## Density of Ga4Tl4Se5S3 (P3m1) versus biaxial strain in the (0001) plane: search for a target value

The density of Ga4Tl4Se5S3 (P3m1) should reach 6.350 g/cm³, within 0.020 g/cm³. The biaxial strain in the (0001) plane needed for this is found by PBE+D3(BJ) calculations in GPAW. Results can be obtained for -2, -1, 0, +1 and +2 %, but not for intermediate or other settings.

At 0 %, the first run yields 6.265 g/cm³. Because stretching a crystal usually lowers its density, a value that is too low points to the next setting, −2 %. It gives 6.444 g/cm³.

Fitting a straight line to the last two runs puts the target near −0.9 %. At −1 %, the nearest available setting, the result is 6.352 g/cm³. With 6.352 g/cm³ at −1 %, the search ends after three runs.

All runs described above, in the order performed:

| strain (%) | density (g/cm³) |
|---|---|
| 0 | 6.265 |
| −2 | 6.444 |
| −1 | 6.352 |